# Screening crystals that contain oxygen for a target band gap

We are given 12 crystals that contain oxygen and wish to find one whose band gap lies within 0.2 eV of 10.3 eV. The band gap is computed for a single candidate at a time, with GLLB-SC in GPAW 26.7.0. The crystal structures had been relaxed beforehand with PBE.

For every candidate the mean atomic mass is known beforehand, as listed here.

| candidate | mean atomic mass (u) |
|---|---|
| Si3GeO8 (P-4m2) | 23.74 |
| ZrTiO4 (Pc) | 33.85 |
| CO2 (P4_12_12) | 14.67 |
| CaTi2PbO6 (P4mm) | 43.90 |
| NaTaO3 (Pnma) | 50.39 |
| SrSnO3 (I4/mcm) | 50.87 |
| SrTiSnPbO6 (R3m) | 55.74 |
| CaCu2O2 (I4_1/amd) | 39.83 |
| ZrO2 (P4_2/mnm) | 41.07 |
| KClO4 (F-43m) | 23.09 |
| MgCO3 (R-3c) | 16.86 |
| BaSrTi2O6 (Imm2) | 41.67 |

Among crystals that contain oxygen, a higher mean atomic mass has mostly gone with a smaller band gap in earlier results, and this guides which candidate to try. The first candidate is MgCO3, whose band gap comes out at 8.5 eV. To bring the value up, we move to CO2, whose mean atomic mass of 14.67 u is lower. Its result is 10.4 eV. The answer is CO2, which gives 10.4 eV. This took two runs.